**On the thickness of a film with (11-20) faces required for a given minimum direct gap of SrCeO3 (P3m1)**

For SrCeO3 (P3m1), the thickness of a film with (11-20) faces is sought at which the minimum direct gap comes to 1.897 eV, within 0.008 eV. Each run is a calculation with PBE in the unnamed plane-wave code. The set of settings at which calculations were possible is limited to 3.9, 5.8, 7.7 and 9.6 Å.

The search begins at 7.7 Å, where the value obtained is 1.870 eV. The result falls short of the target, but one run alone does not show which way to move. A second run at 3.9 Å gives 1.977 eV. With the target bracketed by the runs at 3.9 Å and 7.7 Å, the next calculation is made at 5.8 Å, within that interval, yielding 1.894 eV. Since this agrees with the target of 1.897 eV to within the tolerance, the search concludes after three runs.